The aim here is to find the pressure at which Al4GaAsP4 (R3m) has a density of 3.19 g/cm³, within 0.01 g/cm³, using PET-OMat-S calculations in UPET 0.3.1. Only the settings 0, 2, 4, 6 and 8 GPa are available for runs in this workflow.

The first run, at 2 GPa, gives 3.00 g/cm³. Because pressure raises the density and the current value is too low, the workflow selects 6 GPa as the next setting. It returns 3.13 g/cm³. A linear estimate from the last two results puts the target at roughly 7.8 GPa, so the next run is at 8 GPa. It gives 3.19 g/cm³. That is within the tolerance of the target value, and no further runs are needed.